## Screening crystals that contain lanthanum for a wanted band gap

Task: find which of 9 crystals that contain lanthanum has a band gap of 2.197 eV within 0.100 eV, calculating the band gap with AM05 in SIESTA for one candidate at a time.

The mean atomic mass, already known, is listed for each candidate:

```
candidate,mean atomic mass (u)
Sr3LaTa3O12 (R3m),60
La5ScO9 (P3m1),59
LaScNb2O8 (I-4),41
Ca3LaTa3O12 (R3m),52
LaBi3 (Cu3Au type),191
LaClO (P4/nmm),63
LaS (rock salt),85
KLaBrN (R3m),68
Ba3LaTa3O12 (R3m),68
```

In earlier results for crystals that contain lanthanum, mean atomic masses and band gaps mostly move in opposite directions, a higher mean atomic mass going with a smaller band gap. This guides the choice.

LaS comes first and yields 0.000 eV. Too low, hence LaScNb2O8, with mean atomic mass 41 u, which is lower. It gives 3.369 eV. A linear estimate places the target near a mean atomic mass of 56 u. Of the remaining candidates, La5ScO9 (59 u) is closest and yields 3.264 eV. The result is too high. KLaBrN, with the higher mean atomic mass of 68 u, follows and gives 2.192 eV. The result meets 2.197 eV within the tolerance, and this crystal is the one looked for.